The question here is at which share of Si replaced by Ge the band gap of SiO2 (P6_3/mmc) reaches 4.344 eV, to within 0.200 eV. We answer it with PBE calculations in CP2K 2026.2. Before these calculations, the structures had been relaxed with another method, PBEsol. Runs were not possible at arbitrary settings. We could use 0, 25, 50, 75 and 100 % and no others.

We begin at 50 % and obtain 3.853 eV.

That is lower than we want. One run alone does not show which way the setting should change, so a second run follows at 0 %, giving 5.314 eV.

A straight line through the last two runs reaches the target at about 33 %. The nearest available setting is 25 %, which gives 4.398 eV.

This meets the target within the tolerance, and the search stops here. All together, three runs were made.

The next table gathers the runs from this section in the sequence in which they were done.

```json
[
  {"share replaced (%)": 50, "band gap (eV)": 3.853},
  {"share replaced (%)": 0, "band gap (eV)": 5.314},
  {"share replaced (%)": 25, "band gap (eV)": 4.398}
]
```